## Dependence of the band gap of Al2AsP (Cm) on pressure

The target is a band gap of 1.299 eV ± 0.007 eV for Al2AsP (Cm). The pressure is varied, and each setting is evaluated with PBEsol in GPAW. Calculations are available only at 0, 1.5, 3 and 6 GPa.

At 0 GPa, the first calculation yielded 1.319 eV. A value that was too high was obtained with the first run, which used an extreme setting. Settings on one side only are left to be tried. 3 GPa was run next and yielded 1.253 eV. From a straight line through the last two points, the target is expected at approximately 0.9 GPa, so the nearest available setting, 1.5 GPa, was used next, giving 1.285 eV. Between 0 GPa and 1.5 GPa, two adjacent settings, the target of 1.299 eV is crossed, but neither result is close enough to it. The nearest value is 1.285 eV, for 1.5 GPa. By linear interpolation, the target would be reached at about 0.9 GPa.

A complete list of the runs, in the order in which they were performed, is given in the table below.

| pressure (GPa) | band gap (eV) |
|---|---|
| 0 | 1.319 |
| 3 | 1.253 |
| 1.5 | 1.285 |